The share of Cd replaced by Zn required for the shear modulus of CdS (zinc blende) to reach 18.1 GPa, within a tolerance of 0.8 GPa, is located by a series of PET-OMat-S runs in UPET. The accessible settings were limited to 0, 25, 50, 75 and 100 %, and no intermediate values were considered.

A value of 33.6 GPa results from the initial calculation at 100 %. The value from the first run at an extreme setting was found to be too high, which left settings on one side only. 75 % was taken next and gave 29.1 GPa. From a straight line through the two most recent results, the target is expected at about 14 %. At 25 %, the nearest available setting, 21.4 GPa is obtained. Linear estimation based on the last two runs gives a setting of about 4 %. The run at 0 %, the closest available, results in 18.6 GPa. With this value, the target of 18.1 GPa is reached within the tolerance after four runs, and the search was stopped.

Every run is reported in the table below in the order in which it was made.

| share replaced (%) | shear modulus (GPa) |
|---|---|
| 100 | 33.6 |
| 75 | 29.1 |
| 25 | 21.4 |
| 0 | 18.6 |